Here the question is which of 12 films with (11-20) faces that contain nitrogen reaches a density of states near the Fermi level of 0.447 states/eV per atom, give or take 0.010 states/eV per atom. The density of states near the Fermi level is computed for one candidate at a time, with PBEsol in Quantum ESPRESSO. The mean nearest-neighbour distance of each candidate is known from earlier calculations and is listed in the table below.

| candidate | crystal structure | film | mean nearest-neighbour distance (Å) |
|---|---|---|---|
| TiAlN2(11-20) | R-3m | 5.8 Å | 1.961 |
| HfMoN2(11-20) | P-6m2 | 4.5 Å | 2.032 |
| ZrNb3C2N2(11-20) | P3m1 | 4.6 Å | 2.045 |
| In2SbN(11-20) | R3m | 7.8 Å | 2.306 |
| HfTiCN(11-20) | R3m | 9.4 Å | 2.087 |
| ZrTiN2(11-20) | R-3m | 7.8 Å | 2.057 |
| Nb2CN(11-20) | R-3m | 9.4 Å | 2.103 |
| ZrHf2CN(11-20) | R3m | 8.1 Å | 2.138 |
| WMo2N3(11-20) | P-6m2 | 4.3 Å | 2.067 |
| Ca6Mg4N5(11-20) | – | 9 Å, Mg at the surface | 2.144 |
| ScNb2N3(11-20) | – | 9 Å, Sc at the surface | 2.141 |
| Cd2NF(11-20) | R-3m | 5.2 Å | 2.246 |

For films with (11-20) faces that contain nitrogen, earlier results suggest that the density of states near the Fermi level is mostly lower where the mean nearest-neighbour distance is larger. We use this as a guide. HfTiCN(11-20) is the first candidate. Its result is 0.394 states/eV per atom. The result is too low. Going to a smaller mean nearest-neighbour distance leads us to ZrTiN2(11-20) (mean nearest-neighbour distance 2.057 Å), with a result of 0.448 states/eV per atom. The result is within the tolerance, so this is the crystal we were looking for.